Matching a required basal-plane product of resistivity and mean free path among crystals of three elements

Here the task is to find, among 11 crystals of three elements, a crystal with a basal-plane product of resistivity and mean free path of 40.6 ×10⁻¹⁶ Ω m², within 1.0 ×10⁻¹⁶ Ω m². The basal-plane product of resistivity and mean free path is calculated in VASP 6.6.1 with PBE, candidate by candidate. Earlier calculations give the volume per atom of each candidate, as listed below.

\begin{tabular}{lrr}
\hline
candidate & structure & volume per atom (Å³) \\
\hline
HfNb2N3 & I4/mmm & 11.2 \\
Al3CuAg & R3m & 15.7 \\
Co2PtRh & R-3m & 13.2 \\
NbAl2Ru3 & P-3m1 & 14.4 \\
TiAl2Ag & P3m1 & 16.8 \\
NiCuIr2 & I4/mmm & 13.1 \\
CoRhRu2 & P-6m2 & 13.1 \\
Al2SbP & R-3m & 19.9 \\
Al2CuRh & P4/mmm & 13.5 \\
CdAg2Au & P3m1 & 18.7 \\
In2AsN & R3m & 22.2 \\
\hline
\end{tabular}

Since earlier results for crystals of three elements mostly pair a larger volume per atom with a larger basal-plane product of resistivity and mean free path, the candidates are chosen accordingly. For CoRhRu2, the first candidate, the calculated basal-plane product of resistivity and mean free path is 4.9 ×10⁻¹⁶ Ω m². Since the value is too low, In2AsN is chosen next for its larger volume per atom of 22.2 Å³. It yields 44.0 ×10⁻¹⁶ Ω m². The value exceeds the target, so the search moves to a smaller volume per atom, taking Al2SbP (19.9 Å³). Its result is 10.1 ×10⁻¹⁶ Ω m². Across three runs, the search narrowed the volume per atom of the wanted crystal to the interval from 19.9 Å³ to 22.2 Å³, as the results and the guiding rule require. The candidate list holds no untried crystal in that interval, and the search ends without a result. The closest value obtained was that of In2AsN, 44.0 ×10⁻¹⁶ Ω m².